Crystals of space group C2 that contain phosphorus screened for formation energy

The question is which of 12 crystals of space group C2 that contain phosphorus has a formation energy of -0.082 eV/atom, within 0.010 eV/atom. I calculated the formation energy for one candidate at a time, with PBEsol in the unnamed code. Here is the volume per atom of each candidate, taken from earlier calculations.

```
candidate      volume per atom (Å³)
Ta3NbP4                        15.5
Zn3Si2GeP6                     19.0
Mg2Ge2Sb3P                     28.5
Al3InAs2P2                     22.7
Al3Ga2InSb4P2                  26.6
Zn2Sn2AsP3                     22.9
Ga3InB2P6                      17.5
Zn2Sn2As3P                     24.3
AlGa2In3P6                     22.7
Cd2Ge2As3P                     24.2
Cd2SiGeAs2P2                   22.8
Cd2Pb2Sb3P                     33.2
```

Among crystals of space group C2 that contain phosphorus, a larger volume per atom mostly goes with a higher formation energy. That is what earlier results show. It guided my choice here.

Al3Ga2InSb4P2 came first. Its formation energy is -0.187 eV/atom. Too low, so I picked Mg2Ge2Sb3P, whose volume per atom is larger at 28.5 Å³. Its result is -0.089 eV/atom. That settles it, after two runs in total.